The task: find the share of In replaced by Al at which In2HgSe4 (I-4) has a band gap of 0.60 eV, to within 0.05 eV. Each run is a PBE+D3 calculation in CP2K. The crystal structures were relaxed beforehand with another method, PBEsol. Only the settings 0, 25, 50, 75 and 100 % are available for runs.

A first run at 100 % gives 1.56 eV. The first result, taken at an end of the range, was too high. That leaves settings on one side only, so we go on with 75 %, which yields 1.34 eV. The step helped but was too short. Continuing to 50 % gives 0.99 eV. A straight line through the last two runs reaches the target at about 22 %. The nearest available setting is 25 %, which gives 0.79 eV. Draw a straight line through the last two results: it hits the target near 1 %. The nearest setting we can use is 0 %, and it gives 0.61 eV. This meets the target within the tolerance, and the search ends.